The question was which of 10 crystals of space group I4mm that contain silicon has a bulk modulus of 171 GPa, within 3 GPa. The bulk modulus had to be calculated with SevenNet-l3i5 in SevenNet 0.13.0 for one candidate at a time. The following table gives the formation energy of the candidates, taken from earlier calculations.

```
candidate  formation energy (eV/atom)
CoNiMoSi6                     −0.3864
WSiGe                         −0.1470
MoSiGe                        −0.3006
YCu2SiGe                      −0.5647
VCoNiSi6                      −0.3785
CoNiIrSi6                     −0.4755
CoNiRuSi6                     −0.4395
Fe2SiGe3                      −0.1525
Fe2Si3Ge                      −0.3235
CeNi2SiGe                     −0.7461
```

In earlier results for crystals of space group I4mm that contain silicon, the formation energies and bulk moduli mostly rise together, a higher formation energy going with a higher bulk modulus. I used this when choosing among the candidates.

For CoNiIrSi6, the first candidate, the result was 167 GPa. Since this falls short of the target, I turned to a crystal with a higher formation energy, namely CoNiRuSi6 (−0.4395 eV/atom), and obtained 172 GPa. This is the crystal I was looking for, so the search ends here.